For Hf3Se2S4 (P-3m1), a mean nearest-neighbour distance of 2.5944 Å is targeted, with a tolerance of 0.0010 Å. The biaxial strain in the (0001) plane is varied, and each setting is calculated with PBE+D3(BJ) in VASP. The search is restricted to -1, 0, +1 and +2 %, since runs are possible at these settings alone.

Starting at -1 %, the calculation returns 2.5726 Å. It is known that stretching a crystal usually moves its atoms apart. With the current value too low, this fixes the side on which the next setting lies. The run at +1 % gave 2.5871 Å. Drawing a straight line through the last two points places the target near +2.0 %. At +2 %, the nearest setting, the result is 2.5949 Å. This value is within the tolerance. The search ends after three runs.